We sought the crystal among 10 crystals of space group I4/mmm whose Debye temperature is 265.50 K, within 10.00 K. The Debye temperature was calculated for one candidate at a time with PET-OMat-S in UPET.

Earlier calculations provide the volume per atom for every candidate. These values are given in the following table.

```
candidate    volume per atom (Å³)
ZrPd7As2                   16.911
Ta3Nb2                     18.266
NiRu2Si6                   14.641
Co5Ni4                     10.780
HfTi2CN2                   10.687
Co2NiPt                    12.163
ThRu2Ge2                   18.505
TiMo8                      15.775
Sn2Pb2Te3Se                33.068
HgPb2Te2Se                 32.730
```

In earlier results for crystals of space group I4/mmm, crystals whose volume per atom is larger mostly have a lower Debye temperature. We rely on this trend when selecting candidates.

We started with Ta3Nb2, which gave 161.24 K. The value was too low. The next candidate, Co2NiPt, has a smaller volume per atom of 12.163 Å³, and it gave 392.59 K. A linear estimate based on the last two results points to a volume per atom of about 15.516 Å³. The next candidate was therefore TiMo8, at 15.775 Å³, which gave 425.06 K. The value for TiMo8 moved away from the target, which the rule of thumb did not predict. Other factors besides the volume per atom are involved. Since the value was above the target, we chose a crystal with a larger volume per atom. The choice was ZrPd7As2, at 16.911 Å³, which gave 259.09 K. It is therefore the crystal that was looked for. The search required four runs.